Calculations with VASP at the PBEsol level are applied to 14 crystals that contain selenium, one at a time, to find a crystal whose entropy at 298 K is 40 J/(K·mol of atoms) within 1 J/(K·mol of atoms). For each of the candidates, the mean nearest-neighbour distance has already been calculated in earlier work, and these values are collected in the table below.

```
candidate	mean nearest-neighbour distance (Å)
ZnSe (zinc blende)	2.4413
MgZnSeS (P3m1)	2.3841
LuTlSe2 (R-3m)	2.9110
RhSe2 (Pa-3)	2.4848
Tl2Bi2TeSe3 (Cm)	3.0193
Zn3CdSe4 (P-43m)	2.4750
NaBiSe2 (R-3m)	2.9578
Mg4Te3Se (P-43m)	2.6730
Ba4Se3S (Pm-3m)	3.2495
Zn2SeS (P3m1)	2.3640
SnSe (rock salt)	2.9736
MgZnSe2 (P3m1)	2.4745
PdAsSe (P2_13)	2.4731
Li2Se (antifluorite)	2.5750
```

For crystals that contain selenium, earlier results show that the mean nearest-neighbour distance and the entropy at 298 K mostly rise together, with a larger mean nearest-neighbour distance usually coinciding with a higher entropy at 298 K, and the search made use of this.

Calculated first, MgZnSe2 has an entropy at 298 K of 35 J/(K·mol of atoms). Since the target is undershot, the next candidate is Mg4Te3Se, whose mean nearest-neighbour distance is larger at 2.6730 Å, and it returns 37 J/(K·mol of atoms). Drawing a straight line through the two most recent results places the target at a mean nearest-neighbour distance of roughly 2.9708 Å, which leads to SnSe (2.9736 Å) and a result of 47 J/(K·mol of atoms). The value lies above the target, which points to a candidate whose mean nearest-neighbour distance is smaller. For LuTlSe2, with 2.9110 Å, the result is 47 J/(K·mol of atoms). Taken together, the results obtained so far and the rule that guided the search place the desired crystal at a mean nearest-neighbour distance between 2.6730 Å and 2.9110 Å, yet none of the untried candidates falls within that window. The closest value came from Mg4Te3Se, at 37 J/(K·mol of atoms).